Problem: find the share of Ta replaced by Nb for which the density of Ta2Se3 (P2_1/m) is 8.8 g/cm³, within 0.2 g/cm³. Method: calculations with PBEsol, carried out in GPAW. Calculations can only be carried out at the following settings: 0, 25, 50, 75 and 100 %.

At 25 %, the first calculation gives 9.5 g/cm³. Too high so far. To learn which way the value moves, we make a second run at 0 %, which gives 10.3 g/cm³. From a straight line through the two latest points, the target should be near 47 %. At 50 %, the nearest possible setting, we get 8.7 g/cm³. That result is close enough to 8.8 g/cm³, and the search stops after three runs.